**A crystal with a chosen mean nearest-neighbour distance from among crystals of space group Fm-3m that contain chlorine**

Using VASP 6.6.1 with r2SCAN, we calculate the mean nearest-neighbour distance of 13 crystals of space group Fm-3m that contain chlorine, one at a time, until one reaches 2.8770 Å within 0.0200 Å. The candidates and their known mean atomic mass are as follows.

```
candidate   mean atomic mass (u)
Cs2YAgCl6                     68
Li6MnCl8                      25
Cs2SnCl6                      66
K2TaCl6                       52
TiSnCl6                       47
K2YAuCl6                      58
K2InAuCl6                     60
Cs2RbBiCl6                    77
K2SnCl6                       46
Li6VCl8                       25
Cs2AuSbCl6                    80
Li6VBr2Cl6                    31
Rb3BiCl6                      68
```

For crystals of space group Fm-3m that contain chlorine, earlier results suggest that the mean nearest-neighbour distance is mostly larger where the mean atomic mass is higher, and the search follows this trend. Cs2SnCl6 comes first, and its mean nearest-neighbour distance is 2.7316 Å. Since the value falls short, we try Cs2AuSbCl6, whose mean atomic mass is higher at 80 u. It gives 2.8811 Å. With this result the crystal meets the target of 2.8770 Å, and we stop after two runs.